AgSbPCl (Amm2) and pressure: a step-by-step search for a wanted volume per atom

Suppose we want the volume per atom of AgSbPCl (Amm2) to be 20.3 Å³, within 0.1 Å³. At which pressure does this happen? We find out through calculations with PBE+D3(BJ), run in VASP. Only 0, 1.5, 3 and 4.5 GPa are available as settings for the runs, and any answer must be chosen from among them.

To get started, we calculate at 0 GPa and obtain 21.3 Å³. Since the result so far is too high and since pressure lowers the volume per atom, the sensible next step is 3 GPa. Running it gives 20.3 Å³. This is close enough to 20.3 Å³ to count as a match, so no further runs are needed. In total we made two runs.